**Finding the thickness of a hydrogen-capped film with (11-20) faces at which Si3Ge (R3m) reaches a given ionisation energy**

The task is to determine at which thickness of a hydrogen-capped film with (11-20) faces the ionisation energy of Si3Ge (R3m) comes to 4.97 eV within 0.03 eV. Each run is a PBE calculation in GPAW with local orbitals. Before these calculations, the structures were relaxed with r2SCAN, a different method. The setting cannot be varied freely here, because results can be obtained at 3.9, 7.8, 11.6 and 15.5 Å and at no other values.

A first calculation at 11.6 Å yields 4.47 eV. The value is below the target. Since one run alone does not show the direction, we try 3.9 Å next and obtain 4.97 eV. This is within the tolerance of the target, so the search ends here.